The question is at what strain along [001] under uniaxial stress the transverse strain of InCuSe2 (I-42d) equals 0.449 %, give or take 0.080 %. Each run is a PBE+D3(BJ) calculation in CP2K 2026.2. The choice is limited to -2, -1, +1 and +2 %. Settings in between can't be run.

The first run, at +1 %, gives -0.405 %.

The value so far is too low. Since a crystal that is stretched in one direction usually shrinks across it, the next setting to try is -1 %. It gives 0.411 %.

So the setting is -1 %, giving 0.411 % against a target of 0.449 %. In total the search took two runs.